We look for the biaxial strain in the (10-10) plane that brings the density of ZnHgSe2 (P3m1) to 6.985 g/cm³ (tolerance 0.010 g/cm³), calculating with PBEsol in VASP 6.6.1. Keep in mind that runs are restricted to -1.6, -0.8, 0, +0.8 and +1.6 %.

The search begins at -0.8 %, with a result of 6.930 g/cm³. We are too low at the moment. Since stretching a crystal usually lowers its density, -1.6 % is the sensible next step. It comes out at 6.982 g/cm³. The search ends at -1.6 %, where 6.982 g/cm³ is close enough to 6.985 g/cm³.